A target density among crystals that contain cobalt

Which of 8 crystals that contain cobalt has a density of 6.15 g/cm³, within 0.20 g/cm³, is determined by calculating the density for one candidate at a time with MS-PBEl in VASP 6.6.1.

The mean atomic mass is already known for each candidate and is listed below.

```
candidate,mean atomic mass (u)
Nb2Co2SiGe (P-4m2),67.40
Al4CoNi (P4/mmm),37.59
CoNiO2 (R-3m),37.41
In4CoPd (P4/mmm),104.11
Al2Co (antifluorite),37.63
Co3As (Pm-3n),62.93
CoNiSe2 (R-3m),68.89
Nb2CoSi2 (Immm),60.18
```

The choice is guided by earlier results for crystals that contain cobalt, in which a higher mean atomic mass mostly came with a higher density.

The first candidate is In4CoPd, with a calculated density of 8.40 g/cm³.

With the result too high, CoNiSe2 is calculated next, as its mean atomic mass of 68.89 u is lower. The value obtained is 6.28 g/cm³.

This result is close enough to 6.15 g/cm³, and the crystal is taken as the one sought. In total, two runs were made.